### Finding the pressure at which KScTi2O6 (Pmm2) reaches a target lattice parameter a

We sought the pressure at which the lattice parameter a of KScTi2O6 (Pmm2) reaches 3.320 Å, within 0.010 Å, using SevenNet-l3i5 calculations in SevenNet. Runs can be carried out only at 0, 5, 10 and 15 GPa, with no intermediate settings.

The first run, at 10 GPa, gives 3.292 Å. With the current value too low, the choice of the next setting follows from the fact that pressure usually shortens the lattice parameters. Accordingly, 0 GPa is calculated next and yields 3.462 Å. Because the target lies between the values found at 0 GPa and 10 GPa, a run at 5 GPa, between these settings, followed and gave 3.364 Å. The target of 3.320 Å lies between the results for the neighbouring settings 5 GPa and 10 GPa, but neither result is within the tolerance. The closer of the two is 10 GPa, with 3.292 Å, and a straight line between the two results reaches the target at about 8.1 GPa.